We look for the share of Si replaced by Sn that brings the lattice parameter a of SiGe (wurtzite) to 4.2307 Å, with a tolerance of 0.0100 Å, using GFN1-xTB calculations in tblite. Calculations are possible at 0, 33.3, 66.7 and 83.3 %, but not at any setting in between.

Starting at 66.7 %, we obtain 4.1732 Å. This is too low. With only one run it is not clear which way to go, so a second run is made at 33.3 %. It gives 4.0792 Å. From a straight line through the two most recent points, the target lies near 87 %. At 83.3 %, the nearest available setting, the result is 4.2342 Å. The target of 4.2307 Å is met within the tolerance, and the search ends here.